Searching among crystals that contain oxygen for a given band gap

The task: find which of 9 crystals that contain oxygen reaches a band gap of 1.6 eV, within 0.1 eV, calculating one candidate at a time with PBE in the unnamed plane-wave code. The table lists the formation energy of each candidate from earlier calculations.

| candidate | formation energy (eV/atom) |
|---|---|
| Gd2O3 (Ia-3) | −3.4619 |
| HfCdO3 (Cm) | −2.3730 |
| La2Hf2O7 (Fd-3m) | −3.5297 |
| Zn4GaInO7 (P6_3/mmc) | −1.5249 |
| Ca4BiSbO (I4mm) | −1.5743 |
| Eu3CoO4 (Pm-3m) | −2.2148 |
| TiSiN2O (P2_1) | −1.6778 |
| MnFeC2O6 (R-3) | −1.3118 |
| Y2TaPO8 (Cm) | −2.8338 |

For crystals that contain oxygen, earlier results link a higher formation energy to lower values of band gap in most cases, which guides the choice of candidate. For La2Hf2O7, the first candidate, the band gap is 4.2 eV. This is more than the target, which points toward a higher formation energy. Eu3CoO4, with −2.2148 eV/atom, gives 0.0 eV. By a straight line through the last two points, the target lies at a formation energy near −2.7157 eV/atom. The closest candidate left, Y2TaPO8 at −2.8338 eV/atom, yields 2.8 eV. A linear estimate from the last two results points to a formation energy of about −2.5685 eV/atom. The nearest remaining candidate is HfCdO3, at −2.3730 eV/atom, which gives 2.1 eV. The results so far and the rule that guided the search place the wanted formation energy between −2.3730 eV/atom and −2.2148 eV/atom, but no untried candidate falls in that range. The closest result, after four runs, was that of HfCdO3, at 2.1 eV.